### Finding the biaxial strain in the (010) plane that gives Hf3Ti2MoN6 (Pm) the wanted density

The aim here is to find the biaxial strain in the (010) plane at which Hf3Ti2MoN6 (Pm) has a density of 10.73 g/cm³, within 0.02 g/cm³. The calculations use PBEsol in VASP. Keep in mind that results exist only at -2.4, -1.6, -0.8 and 0 %.

A first calculation at -1.6 % comes out at 10.97 g/cm³. So far the result is too high. We know that stretching a crystal usually lowers its density, so the search moves to -0.8 %. That run gives 10.85 g/cm³. The last two points, joined by a straight line, hit the target at about 0.00 %. At 0 %, the nearest setting on offer, the result is 10.74 g/cm³. It is within the tolerance, so the search is done after three runs.